Selection from crystals that contain bismuth by band gap

Among 8 crystals that contain bismuth, a crystal with a band gap of 0.903 eV, within 0.100 eV, is sought. Each candidate is calculated in turn with HSE06 using VASP. Prior to these calculations, the structures were relaxed with PBE.

For every candidate, the mean atomic mass is known in advance, as listed here.

```
candidate	mean atomic mass (u)
La2AlBiO6 (P4/mmm)	61
ScAlBi2 (R3m)	122
BiSbP2O10 (P-1)	39
BiHS (P4/nmm)	81
Sc3BiTe4Se2 (Pm)	101
Ag6BiSbSe6 (R3)	104
ScBiO3 (R3c)	60
AuBiTe2 (P3m1)	165
```

In earlier results for crystals that contain bismuth, the band gap is mostly smaller when the mean atomic mass is higher. This relation is used to select the next candidate. First, BiSbP2O10 is calculated. Its band gap is 2.732 eV. This is above the target, so the next candidate has a higher mean atomic mass: BiHS, with a mean atomic mass of 81 u. It gives 0.895 eV. This lies inside the tolerance, which identifies this crystal as the one sought.